### Finding the biaxial strain in its plane at which NbTe2 (single layer) reaches a target work function

The aim of this numerical experiment is to find the biaxial strain in its plane at which the work function of NbTe2 (single layer) reaches 5.013 eV, within 0.006 eV, using PBE calculations in SIESTA. Only the settings -1.2, 0, +1.2 and +2.4 % are admissible in the runs, which means that the search proceeds over these values alone.

A first calculation at 0 % gives a value of 4.977 eV. The first value is below the target, and to learn which direction to take, we perform a second run at −1.2 %, where the result is 4.939 eV. Drawing a straight line through the two most recent results, we estimate that the target is reached near +1.1 %. We therefore run at +1.2 %, the closest available setting, and obtain 5.016 eV. This lies within the tolerance around the target of 5.013 eV, so the search ends here after three runs.